Target: a formation energy of -2.591 eV/atom, within 0.100 eV/atom. Candidates: 10 crystals of space group Cmmm. Each is calculated in turn with r2SCAN in VASP 6.6.1. Known mean nearest-neighbour distance, taken from earlier calculations, per candidate:

```
candidate    mean nearest-neighbour distance (Å)
Rb2Pt3Se2S2                               2.6895
ScNi2Pt3                                  2.5581
In4Sb3As                                  3.0853
NbVO4                                     1.9869
Mg3ZnTe4                                  2.8280
PtIr                                      2.6717
SrSeS                                     2.5559
MoSiGe                                    2.6190
TaNb3W4                                   2.7507
Hf3VO8                                    1.9961
```

In earlier data on crystals of space group Cmmm, candidates whose mean nearest-neighbour distance is larger mostly also have a formation energy that is higher. The next pick relies on this.

The search starts with Rb2Pt3Se2S2. The result is -0.826 eV/atom.

That is too high. So the next candidate has a smaller mean nearest-neighbour distance: Hf3VO8, with 1.9961 Å. It gives -3.538 eV/atom.

Below the target. A larger mean nearest-neighbour distance is needed, so SrSeS comes next, with 2.5559 Å. Its result is -1.485 eV/atom.

No match found. Going by the results so far and the search rule, the wanted crystal should have a mean nearest-neighbour distance from 1.9961 Å to 2.5559 Å. No untried candidate has a mean nearest-neighbour distance in this range. The closest result was -3.538 eV/atom, for Hf3VO8.